# Searching crystals that contain lead for a target minimum direct gap

This page records a search among 9 crystals that contain lead for a minimum direct gap of 2.12 eV (tolerance 0.08 eV). Calculations were done one by one with PBEsol in GPAW 26.7.0. I used structures that had already been relaxed with r2SCAN.

Known mean atomic mass of the candidates:

| candidate | structure | mean atomic mass (u) |
|---|---|---|
| SnPbBr2F2 | P4mm | 87 |
| SnPbCl2F2 | P4mm | 72 |
| NbPb2BiO6 | Amm2 | 81 |
| SnPbI2F2 | P4mm | 103 |
| MgPb2TeO6 | Fm-3m | 66 |
| Nb2SnPb3O9 | Pm | 71 |
| Cd2PbSe3 | P3m1 | 111 |
| Pb6Te2SeS3 | C2/m | 139 |
| Pb10SeS9 | C2/m | 122 |

For crystals that contain lead, earlier results point to a pattern: a higher mean atomic mass usually comes with a smaller minimum direct gap. That is what I went by here. For SnPbI2F2, the first one I calculated, the minimum direct gap is 1.72 eV. To bring the value up I chose SnPbBr2F2, with a lower mean atomic mass (87 u). It gives 2.13 eV. This crystal fits the target within the tolerance, and I stopped the search after two runs.